Locating a desired longitudinal speed of sound among crystals of space group P-6m2

Which of 12 crystals of space group P-6m2 has a longitudinal speed of sound of 7.1 km/s, within 0.2 km/s? Candidates were calculated one after another with MACE-MPA-0 in MACE. Below, the candidates are listed together with their mean nearest-neighbour distance, taken from earlier calculations.

\begin{tabular}{lr}
\hline
candidate & mean nearest-neighbour distance (Å) \\
\hline
MgZnO2 & 2.02 \\
Ti3Fe3Sn2 & 2.63 \\
In3Pd8Bi & 2.73 \\
Cd4As2Se & 2.61 \\
Zr2TaNbN4 & 2.23 \\
YMn6SiGe2Sn3 & 2.64 \\
LuY3Zr4Hf8 & 3.17 \\
In2CO & 2.27 \\
Zn2TeSe & 2.75 \\
Mn2TeS & 2.66 \\
TaNb3C4 & 2.12 \\
Au2PtIr & 2.80 \\
\hline
\end{tabular}

For crystals of space group P-6m2, earlier results indicate that the longitudinal speed of sound is mostly lower where the mean nearest-neighbour distance is larger. This served as a guide in the search.

With Cd4As2Se as the first candidate, the longitudinal speed of sound is 3.2 km/s.

Being too low, the value calls for a smaller mean nearest-neighbour distance. For TaNb3C4, with 2.12 Å, the result is 7.1 km/s.

With this result within the tolerance, the crystal meets the target of 7.1 km/s, and no further candidates were examined.